Crystals of space group Pm: matching a target effective electron mass

The task is to find which of 11 crystals of space group Pm has an effective electron mass of 1.358 mₑ, within 0.050 mₑ. The effective electron mass is calculated for one candidate at a time, with r2SCAN in VASP 6.6.1. All structures had first been relaxed with PBEsol.

Earlier calculations give the band gap of each candidate. The table lists them.

| candidate | band gap (eV) |
|---|---|
| Ta2NbVO10 | 1.80 |
| Sc2Al3B3N8 | 2.49 |
| SiGe4SnN8 | 2.33 |
| Al6GaInN8 | 3.00 |
| Sc2GaBN4 | 2.24 |
| Ge2SnN4 | 1.54 |
| Ga2InBN4 | 1.67 |
| MgZnCd2Se4 | 1.71 |
| La2LuAlO6 | 3.75 |
| Mg2Cd2HgSe4S | 0.94 |
| Rb2TaNbO6 | 2.45 |

Earlier results for crystals of space group Pm show a trend. Those with a larger band gap mostly have a larger effective electron mass. This guides the choice. The rule applies only to crystals of space group Pm.

A first calculation for Sc2GaBN4 gives 0.826 mₑ.

The result is below the target. So a crystal with a larger band gap comes next: Sc2Al3B3N8, at 2.49 eV. It yields 1.370 mₑ.

This crystal is the one sought. The search ends.